## Search over strain along [100] under uniaxial stress for a chosen density of HfMoP2 (Imm2)

The question here is which strain along [100] under uniaxial stress brings the density of HfMoP2 (Imm2) to 8.74 g/cm³, within 0.01 g/cm³. I ran PET-OMat-S in UPET to find it. The available runs cover -3.6, -2.4, -1.2 and 0 % and nothing in between.

At -2.4 % the result is 8.71 g/cm³.

With the value too low, I used what is known from physics: stretching a crystal usually lowers its density. That pointed me to -3.6 %, and the run gave 8.74 g/cm³. That is close enough, so no further runs were needed.